The task is to find, among 11 crystals of space group P3m1, one with an elastic constant C44 of 34 GPa to within 3 GPa. I run r2SCAN in the unnamed code for one candidate after another. I list below the known volume per atom of the candidates, as obtained in earlier calculations.

```
candidate    volume per atom (Å³)
MgGeN2                     11.925
AgRh2Ru                    14.536
Hf2NbCN2                   11.588
Al3GaIn2Sb6                31.201
SiPbC2                     14.067
Al4SbAs2P                  23.795
Y3Sc2InN6                  13.206
Y3Sc2InAs6                 23.023
HfTa2SiC4                  13.514
Y3Sc2InP6                  21.211
MgBe3O4                     8.060
```

Earlier results for crystals of space group P3m1 show that those with a larger volume per atom mostly have a smaller value of elastic constant C44. I use this to choose the next candidate.

1. The search begins with Y3Sc2InN6. Its elastic constant C44 is 110 GPa.
2. Too high, so I move to a larger volume per atom and pick Al4SbAs2P (23.795 Å³). The result is 33 GPa.

The result lies within the tolerance, so this crystal is the one sought.